Calculations with PET-OMat-S in UPET, one candidate at a time, are to find which of 12 crystals of space group I4/mmm has a Debye temperature of 384 K within 10 K.

For each candidate the volume per atom is known from earlier calculations and appears in the following table.

```
candidate,volume per atom (Å³)
Nb4CrN5,10.694
K6SeS2,36.062
SrCu2S2,17.971
InCuAu2,17.410
MnPd4,15.106
Nb5W3C8,11.057
TiW2,16.154
In8CoCuPd2,21.595
CoNi3,10.774
Co2NiCu11Pt2,12.186
Mn2Ni,11.318
Al2CoNi5,11.261
```

In crystals of space group I4/mmm, as earlier results show, the Debye temperature mostly falls as the volume per atom rises, being lower where the volume per atom is larger, and the choice follows this.

The search starts with K6SeS2, which gives 207 K. This result is too low, so a crystal with a smaller volume per atom is taken next: SrCu2S2, with a volume per atom of 17.971 Å³. It gives 293 K. The result is too low, which points to a smaller volume per atom. The next candidate is therefore Co2NiCu11Pt2, with a volume per atom of 12.186 Å³, and it gives 334 K. Since the result is too low, Nb4CrN5 is taken next, with its smaller volume per atom of 10.694 Å³. It gives 594 K. Since the result lies above the target, the next candidate should have a larger volume per atom. The choice is Mn2Ni (11.318 Å³), giving 391 K. This crystal is therefore the one sought, found after five runs.